Selection from crystals that contain titanium by maximum zone-centre phonon frequency without LO shift

Calculations with SevenNet-l3i5 in SevenNet were made, one candidate at a time, to find which of 11 crystals that contain titanium had a maximum zone-centre phonon frequency without LO shift of 432.1 cm⁻¹ within 20.0 cm⁻¹.

Values of the volume per atom from earlier calculations are given below for all candidates.

| candidate | volume per atom (Å³) |
|---|---|
| Ti3Bi (P6_3/mmc) | 18.81 |
| Hf2TiRuO8 (P2) | 11.53 |
| Ca6Ti2CoPdO12 (R32) | 12.60 |
| TiTaGe2O6 (Fm-3m) | 12.40 |
| TiNbC (P3m1) | 13.81 |
| ScHfTiCuO6 (R3) | 11.76 |
| TiSi2 (Immm) | 14.17 |
| TiFeNi3Pd3 (P-4m2) | 13.23 |
| Hf2Ti2CN (Cmmm) | 14.42 |
| SrLa2TiO6 (R32) | 17.62 |
| La2TiZnO6 (Fm-3m) | 12.44 |

For crystals that contain titanium, a larger volume per atom had mostly gone with a lower maximum zone-centre phonon frequency without LO shift in earlier results, and this was used to decide which candidate to try.

La2TiZnO6 came first and gave a maximum zone-centre phonon frequency without LO shift of 790.9 cm⁻¹. Too high, so the search moved to a larger volume per atom, choosing SrLa2TiO6 at 17.62 Å³. It gave 709.4 cm⁻¹. The value was above the target. A larger volume per atom was needed, and Ti3Bi, at 18.81 Å³, gave 221.6 cm⁻¹. Across three runs, the best result was 221.6 cm⁻¹, obtained for Ti3Bi. The results and the rule guiding the search indicated that the wanted crystal should have a volume per atom between 17.62 Å³ and 18.81 Å³. Since no untried candidate lay in that range, the search was ended there.